# Selecting from crystals of space group Cm by mean nearest-neighbour distance

Among 9 crystals of space group Cm, one with a mean nearest-neighbour distance of 2.509 Å (tolerance 0.030 Å) is sought. Each candidate is calculated separately, PET-MAD-S 1.6 in UPET 0.3.1. Each candidate's mean atomic mass is known in advance, as follows:

| candidate | mean atomic mass (u) |
|---|---|
| Ti2TaNbSi8 | 49.52 |
| AlGaInSb3 | 96.13 |
| Sn2Sb2Te5 | 124.33 |
| Hg2SeS | 128.05 |
| ZrTi3Si8 | 38.29 |
| YAl3Ga2N6 | 32.78 |
| Mg10Al3Tl | 37.74 |
| LiAgF2 | 38.20 |
| Cd4TeSe3 | 101.77 |

In earlier results for crystals of space group Cm, mean atomic mass and mean nearest-neighbour distance mostly rise together: a higher mean atomic mass goes with a larger mean nearest-neighbour distance. The next candidate is chosen on that basis.

The search starts at YAl3Ga2N6, which gives a mean nearest-neighbour distance of 1.917 Å. To bring the value up, Cd4TeSe3 is chosen for its higher mean atomic mass (101.77 u). Result: 2.683 Å. A linear estimate puts the target at a mean atomic mass of about 86.10 u. AlGaInSb3 comes nearest with 96.13 u and yields 2.687 Å. The rule of thumb fails for AlGaInSb3: its result moved away from the target. So mean atomic mass is not the only factor. The search goes on. To bring the value down, Ti2TaNbSi8 is chosen for its lower mean atomic mass (49.52 u). Result: 2.495 Å. That is within the tolerance around the target of 2.509 Å, so this crystal is the answer. The search took four runs.